In this example, the question is at which number of layers the band gap of GaSe (P6_3/mmc) reaches 2.546 eV, within 0.050 eV. To answer it, we run calculations with PBE0@PBE in GPAW. These calculations start from structures that had already been relaxed with PBE+D3(BJ). In this tutorial, the only settings we can run are 1, 2, 3 and 4 layers.

At 1 layer, the first run comes out at 3.588 eV. The first run already used a setting at the end of the range, and its value came out too high. That leaves only the settings on one side of it, so the next run uses 2 layers. It gives 2.948 eV. That moved toward the target but fell short. The next run is at 3 layers, further along, and gives 2.692 eV. Since the last step helped but did not go far enough, we continue to 4 layers, which yields 2.525 eV. This result is close enough to the target of 2.546 eV, and the search stops here after four runs.